**Target electron affinity for AuBr (P4_2/ncm): search over number of layers**

This search targets an electron affinity of 3.33 eV, within 0.02 eV, for AuBr (P4_2/ncm), varying the number of layers. All runs use PBEsol+D3(BJ) in GPAW. The geometries used here had been relaxed with r2SCAN+D3(BJ). Calculations are available only at the following settings: 1, 2, 3 and 4 layers.

Run 1 is made at 4 layers and gives 3.72 eV. The first run used the extreme setting at one end of the available range, and its value was already too high. Only settings on one side of it could therefore bring the value down, and the next run used 3 layers, which gave 3.69 eV. Not far enough yet, though in the right direction. At 1 layer, further along, the result is 3.34 eV. This meets the target within the tolerance. In total, three runs were needed.